At which biaxial strain in the (001) plane does the strain normal to the plane of CoCuAu2Pd2 (Pm) reach 1.78 %, within 0.20 %? We answer this with calculations using PET-OMat-S in UPET. We can only run the calculations at the following settings: -2, -1, +1 and +2 %. Values in between are not available.

Our first run is at +1 %. It gives -0.92 %. The current result is too low. We can use what we know, namely that a crystal that is stretched in a plane usually gets thinner across it, to pick -1 % as the next setting. It gives 0.91 %. Following a straight line through the last two runs, the target should be at about -2.0 %. So we try -2 %, the nearest available setting, and get 1.82 %. This falls within the tolerance, so the search is finished.